It is to be determined which of 13 crystals of space group Cm that contain germanium reaches a band gap of 1.01 eV, with a tolerance of 0.20 eV. The calculations are run one candidate at a time in VASP 6.6.1, with mBJ. All structures had been relaxed beforehand, with PBE.

The mean atomic mass is already known for each candidate and is listed below.

```
candidate     mean atomic mass (u)
Si2Ge                         42.9
Ge2BiSbSe5                    96.8
MgGeO3                        29.0
Zn3Ga2GeO8                    38.3
Al2SiGeO7                     24.2
Zn2Ga2CdGeO8                  41.7
Si10GeSn                      39.3
Sc2SiGeO7                     27.5
In2SiGeO7                     40.2
Ge2Sb2S5                      61.0
Si3Ge5                        55.9
Ge2Sb2Se5                     87.1
GeSnO3                        47.9
```

For crystals of space group Cm that contain germanium, earlier results indicate that the band gap is mostly smaller when the mean atomic mass is higher. This trend was applied when selecting candidates.

The first candidate is Ge2BiSbSe5, for which 0.51 eV is obtained. Too low a value is found, so the search moves to a lower mean atomic mass. For Ge2Sb2S5, with 61.0 u, 0.65 eV is obtained. The result is below the target. GeSnO3, whose mean atomic mass is lower (47.9 u), is calculated next, and 0.15 eV is obtained. The result for GeSnO3 moved away from the target, against the rule of thumb, so the mean atomic mass is not all that counts. The search is continued. With the result below the target, Zn3Ga2GeO8 is calculated next, as its mean atomic mass of 38.3 u is lower. This yields 2.57 eV. Fitting a straight line to the last two results gives a mean atomic mass of about 44.5 u. So Si2Ge is next, at 42.9 u. Its result is 1.08 eV. This crystal is therefore the one that was sought, and the search ends after five runs.